Task: find which of 11 crystals of space group P3m1 has a minimum direct gap of 0.371 eV, within 0.080 eV. The minimum direct gap is calculated for one candidate at a time, with AM05 in SIESTA. The crystal structures were relaxed beforehand with PBEsol.

The mean atomic mass of each candidate is already known:

```
candidate,mean atomic mass (u)
CdSiCS,46
AlGa3In2P6,54
ScBiO3,60
Al5InN6,28
GaAlP2,40
Ga6AsP5,54
Ga3AlN4,37
GaAlAs2,62
GaAlSb2,85
Al3Sb2P,59
GaAlN2,31
```

Earlier results for crystals of space group P3m1 show that a higher mean atomic mass mostly goes with a smaller minimum direct gap. This guides the choice.

Run 1 is GaAlN2. The minimum direct gap comes out at 2.885 eV. The result is above target. We move to a higher mean atomic mass and pick GaAlSb2 (85 u). Result: 0.406 eV. This is the crystal in question, and the search is done.